One at a time, 14 crystals of space group Amm2 are calculated with PBE in VASP 6.6.1 until one gives a maximum zone-centre phonon frequency without LO shift of 228.2 cm⁻¹ within 30.0 cm⁻¹.

The table below lists the known mean atomic mass of every candidate.

| candidate | mean atomic mass (u) |
|---|---|
| BaSrTi2O6 | 41.7 |
| Li2NbVO6 | 25.4 |
| ScNbSn2O6 | 47.1 |
| Cu4SeS | 60.9 |
| CaZn3Te4 | 93.3 |
| Al3InP4 | 40.0 |
| CaTiO3 | 27.2 |
| Zn2TeSe | 84.3 |
| WMoO6 | 47.0 |
| K5PS4Cl2 | 35.5 |
| BaCaZr2O6 | 45.6 |
| NaTaO3 | 50.4 |
| Ag4SeS | 90.4 |
| Au4SeS | 149.8 |

Within crystals of space group Amm2, previous results link a higher mean atomic mass mostly to a lower maximum zone-centre phonon frequency without LO shift. The next candidate is chosen with this in mind.

The calculation for Cu4SeS comes first and returns 369.2 cm⁻¹. Next is Ag4SeS, whose mean atomic mass of 90.4 u is higher. Its result is 295.3 cm⁻¹. Since the value is too high, CaZn3Te4 is tried next, having a higher mean atomic mass of 93.3 u. It yields 222.9 cm⁻¹. With this, the crystal sought is found after three runs.